We look for a maximum zone-centre phonon frequency without LO shift of 353.42 cm⁻¹, within 4.00 cm⁻¹, among 9 crystals that contain phosphorus. The candidates are calculated one after the other with PET-OMAD-S+D3(BJ), run in UPET. The bulk modulus of each candidate has been calculated before. These results are collected below.

| candidate | structure | bulk modulus (GPa) |
|---|---|---|
| Ga3SbAsP | Imm2 | 68 |
| Al4In3As4P3 | R3m | 71 |
| Al2B2AsP3 | Amm2 | 111 |
| Al6SbAsP4 | Cm | 79 |
| Al5As2P3 | Imm2 | 81 |
| In3SbAsP | Imm2 | 57 |
| Ga2In3AsP4 | Imm2 | 72 |
| Zn2PBr | R3m | 44 |
| Al3SbAsP | Imm2 | 71 |

A trend from earlier results guides the choice. Among crystals that contain phosphorus, those whose bulk modulus is higher mostly have a maximum zone-centre phonon frequency without LO shift that is higher. Our first calculation is for Al2B2AsP3. The maximum zone-centre phonon frequency without LO shift is 661.94 cm⁻¹. Too high. To bring the value down, we move to a lower bulk modulus. The next candidate is In3SbAsP with 57 GPa, and it gives 301.71 cm⁻¹. Drawing a straight line through the last two results, we expect the target near a bulk modulus of 65 GPa. The closest remaining candidate is Ga3SbAsP at 68 GPa, and it gives 337.84 cm⁻¹. The last two results define a straight line. It reaches the target at a bulk modulus of roughly 73 GPa, so we take Ga2In3AsP4, with 72 GPa. The result is 351.62 cm⁻¹. We are now within the tolerance, so this is the crystal the search was meant to find.